At which biaxial strain in the (0001) plane does the maximum atomic spin moment of Fe3Co3Si2 (R3m) reach 2.61 μB, within 0.01 μB? Answered by WC calculations in FLEUR. The input structures are PBEsol relaxed structures. Only -4.5, -3, -1.5 and 0 % are available as settings.

Start at 0 %, giving 2.68 μB. With the first run at an end of the range and its value too high, only one direction is left. Running -3 % gives 2.62 μB. This lies within tolerance. No further runs are needed.